The aim is to find, among 9 crystals that contain oxygen, one with a refractive index of 1.902, within a tolerance of 0.020. The calculations use r2SCAN+D4 in the unnamed plane-wave code and are done one candidate at a time.

We already have the minimum direct gap of every candidate from earlier calculations. These values are:

```
candidate         structure  minimum direct gap (eV)
BiO2                   C2/c                      1.7
MgO                wurtzite                      4.2
MgSiO3                 Cmcm                      6.1
AlAgO2                 R-3m                      3.4
ZnO2                   Pa-3                      3.0
Al4CN2O               I-42m                      3.0
Ca2SiO4              I4/mmm                      5.7
SrSiO3     cubic perovskite                      4.6
SrCa2O3                Immm                      3.4
```

Earlier results for crystals that contain oxygen show that those with a larger minimum direct gap mostly have a lower refractive index. This guides the choice of the next candidate.

First we calculate ZnO2, which gives 1.947. The value is too high, which points to a larger minimum direct gap. The next choice, AlAgO2 at 3.4 eV, yields 2.307. AlAgO2 moves the result away from the target, against what its minimum direct gap would suggest. The search continues with this in mind. Since the result exceeds the target, the next choice is Ca2SiO4, whose minimum direct gap of 5.7 eV is larger. It yields 1.871. The value lies below the target. The next candidate, SrSiO3, has a smaller minimum direct gap of 4.6 eV and yields 1.915. This crystal is the one the search was for. It took four runs to find it.